Using VASP 6.6.1 with mBEEF, candidates from 12 crystals that contain vanadium are calculated one by one until the formation energy matches -0.37 eV/atom within 0.06 eV/atom. Earlier calculations give the mean nearest-neighbour distance of each candidate, listed in the table below.

```
candidate         mean nearest-neighbour distance (Å)
Ti2VC3 (P-3m1)                                  2.118
VRu (CsCl type)                                 2.580
VS (NiAs type)                                  2.373
V3Ru (Cmcm)                                     2.540
Nb2VC3 (P-3m1)                                  2.165
Ta2VC3 (P-3m1)                                  2.160
VMo3 (Immm)                                     2.677
ZrHf2VN4 (P3m1)                                 2.196
NbVMo2 (F-43m)                                  2.708
VNi2 (Immm)                                     2.488
HfVO4 (P-42_1m)                                 1.942
Nb4VC2N3 (P-6m2)                                2.184
```

Earlier results for crystals that contain vanadium show that those with a larger mean nearest-neighbour distance mostly have a higher formation energy, and this guides the choice.

First, NbVMo2 is calculated, giving -0.09 eV/atom. Too high. A smaller mean nearest-neighbour distance is needed, so VRu (2.580 Å) is next, giving -0.31 eV/atom. Since the result lies within the tolerance, the search is over and this crystal is the one sought.